# Selection by band gap from crystals that contain indium

Among 12 crystals that contain indium, which one has a band gap of 4.6 eV to within 0.2 eV? I find out by calculating candidates one by one with G0W0@r2SCAN, in VASP 6.6.1. The structures used here had been relaxed beforehand with HSE06, not with the method of the calculations themselves. I list the candidates with their mean atomic mass, which is known in advance.

```json
[
  {"candidate": "GaInAsP", "structure": "I-4m2", "mean atomic mass (u)": 73},
  {"candidate": "Mg4GaInAg2S8", "structure": "Amm2", "mean atomic mass (u)": 47},
  {"candidate": "Sc2AlGa4InAs8", "structure": "Pm", "mean atomic mass (u)": 69},
  {"candidate": "AlGa4In3As8", "structure": "Pm", "mean atomic mass (u)": 78},
  {"candidate": "In2O3", "structure": "R-3c", "mean atomic mass (u)": 56},
  {"candidate": "Ga3In2As5", "structure": "Imm2", "mean atomic mass (u)": 81},
  {"candidate": "AlGa4InN6", "structure": "Cmmm", "mean atomic mass (u)": 42},
  {"candidate": "La2ScInO6", "structure": "P2_1/c", "mean atomic mass (u)": 53},
  {"candidate": "In2CdSiAs4", "structure": "I-42m", "mean atomic mass (u)": 84},
  {"candidate": "GaInCdSiAs4", "structure": "I-4", "mean atomic mass (u)": 78},
  {"candidate": "ScInO3", "structure": "Pmn2_1", "mean atomic mass (u)": 42},
  {"candidate": "Sc3In3WO12", "structure": "R3", "mean atomic mass (u)": 45}
]
```

Earlier results for crystals that contain indium show that those with a higher mean atomic mass mostly have a smaller band gap, and I use this to guide the choice.

A first calculation, for GaInCdSiAs4, gives a band gap of 1.1 eV. To bring the value up I take Sc3In3WO12, whose mean atomic mass of 45 u is lower. It yields 4.7 eV. So this is the crystal the search was meant to find.